How the density of PbSe (rock salt) responds to biaxial strain in the (001) plane

At which biaxial strain in the (001) plane does PbSe (rock salt) have a density of 7.95 g/cm³, to within 0.02 g/cm³? We address this with PW91 calculations in VASP 6.6.1. Runs were possible only at the settings -1.6, -0.8, 0, +0.8 and +1.6 %.

A first calculation at +0.8 % returns 7.84 g/cm³.

The result so far is too low. It is known that stretching a crystal usually lowers its density. The next run therefore uses 0 %. It gives 7.95 g/cm³. The target is reached at 0 %, with 7.95 g/cm³. In total, two runs were made.